# TiN (rock salt): finding the pressure that gives a chosen mean nearest-neighbour distance

This section determines the pressure at which TiN (rock salt) attains a mean nearest-neighbour distance of 2.112 Å, with a tolerance of 0.001 Å. All runs use r2SCAN in the unnamed plane-wave code. Runs are possible at 0, 1.5, 3, 4.5 and 6 GPa and at no other setting.

Starting at 0 GPa, we obtain 2.116 Å.

The current value is too high. Since pressure usually brings the atoms closer together, the setting should move accordingly. The next run uses 3 GPa. Its value is 2.109 Å.

The last two runs define a straight line. It meets the target at roughly 1.7 GPa, so the next run is at 1.5 GPa. The value is 2.113 Å.

This meets the target of 2.112 Å within the tolerance. The search stops after three runs.